### Screening crystals of two elements for a wanted value of the Debye temperature

Which of 14 crystals of two elements has a Debye temperature of 416 K, within 10 K? The Debye temperature is calculated for one candidate at a time with LDA in VASP.

The volume per atom of each candidate is known from earlier calculations and is listed in the table below.

```
candidate             volume per atom (Å³)
YPt2 (cubic Laves)                   17.94
BaH2 (fluorite)                      19.69
TiC (zinc blende)                    12.58
SrO (NiAs type)                      16.09
Ni3Pd (Cu3Au type)                   11.19
AuPd (P4/mmm)                        15.36
Al2Co (Cmmm)                         12.23
Li2Y (cubic Laves)                   21.76
SiSn (Pmma)                          26.15
SiGe (P-6m2)                         21.08
Ag2Se (Cmce)                         18.85
Cs2Te (antifluorite)                 53.69
ZnS (zinc blende)                    18.68
PdAs2 (C2/c)                         18.90
```

The choice of candidates is guided by a trend seen in earlier results for crystals of two elements: where the volume per atom is larger, the Debye temperature is mostly lower.

1. Candidate 1 is Ag2Se, giving 151 K.
2. Because the last result falls short of the target, Ni3Pd is taken next for its smaller volume per atom of 11.19 Å³. Its result is 460 K.
3. A straight line through the last two results puts the target at a volume per atom of about 12.28 Å³. Of the remaining candidates, Al2Co comes nearest (12.23 Å³), and it gives 519 K.
4. Al2Co takes the value further from the target, not closer, which shows that the volume per atom is only part of the picture. The search carries on. Because the last result exceeds the target, YPt2 is taken next for its larger volume per atom of 17.94 Å³. Its result is 316 K.
5. Assuming a linear relation through the last two results, the target corresponds to a volume per atom of about 15.13 Å³. The remaining candidate closest to this is AuPd, with a volume per atom of 15.36 Å³, and it yields 246 K.
6. With AuPd the value moved away from the target, contrary to the rule of thumb. The volume per atom evidently does not decide everything, and the search goes on. Since the value is too low, the next crystal should have a smaller volume per atom. The choice is TiC, at 12.58 Å³, and it yields 418 K.

The result matches the target of 416 K within the tolerance, and this crystal is the one sought. The search ends after six runs.